# Finding the share of In replaced by Ga that gives ScInN2 (P4/mmm) a chosen lattice parameter c

Task: find the share of In replaced by Ga that gives ScInN2 (P4/mmm) a lattice parameter c of 4.51 Å, within 0.01 Å. The answer comes from PBE calculations done in the unnamed plane-wave code. Only 0, 33.3, 66.7 and 100 % are possible as settings for the runs.

The first run, at 0 %, gives 4.66 Å. The result of the first run, taken at an end of the available settings, is too high. This leaves the settings on one side only. With 33.3 %, the calculation gives 4.58 Å. A straight line through the last two points crosses the target at about 62 %. Of the available settings, 66.7 % is nearest. It gives 4.51 Å. This result is close enough to the target, so no further run is needed.